Mean nearest-neighbour distance of NbSiC2 (R3m) as a function of strain along [1-100] under uniaxial stress

We want the strain along [1-100] under uniaxial stress at which NbSiC2 (R3m) has a mean nearest-neighbour distance of 1.9574 Å, to within 0.0006 Å. The runs below use PBEsol in GPAW 26.7.0. For this question, the choice is limited to -1.5, -0.75, 0, +0.75 and +1.5 %, since those are the only settings at which runs are possible.

A first calculation at 0 % returns 1.9543 Å.

At this point the result is too low. It is known that stretching a crystal usually moves its atoms apart. Following that, the next run uses +1.5 %, and the value there is 1.9576 Å.

This falls inside the tolerance, so no further runs are needed. In total the search took two runs.